## Screening crystals that contain gallium for a target volume per atom

To find a crystal among 11 crystals that contain gallium whose volume per atom equals 25.787 Å³ within 0.900 Å³, we calculated the volume per atom candidate by candidate using PET-MAD-S 1.6+D3(BJ) in UPET. For all candidates, the mean atomic mass is available in advance and is summarized below.

```
candidate     structure  mean atomic mass (u)
Al4GaAs5            I-4                  55.2
AlGa2BP4             Cm                  37.6
KGaTeS              R3m                  67.1
Ga2In2SbAsP2         Pm                  78.5
AlGa4Sb3As2          Cm                  82.1
Ga4SbAsP2           I-4                  67.2
Ga2O3              C2/m                  37.5
AlGa2As3          I-4m2                  65.2
GaInO3         P6_3/mmc                  46.5
GaB5P2N4           Amm2                  20.1
GaInHgTe4          Ama2                 127.9
```

For crystals that contain gallium, a higher mean atomic mass has mostly been found alongside a larger volume per atom in earlier results, which informed the order in which candidates were examined.

The search started with Ga2O3, whose volume per atom comes out as 10.419 Å³.

As the value lies below the target, the search continued with AlGa4Sb3As2, which has a higher mean atomic mass of 82.1 u and gives 25.960 Å³.

This crystal is therefore the one sought, and the search ended after two runs.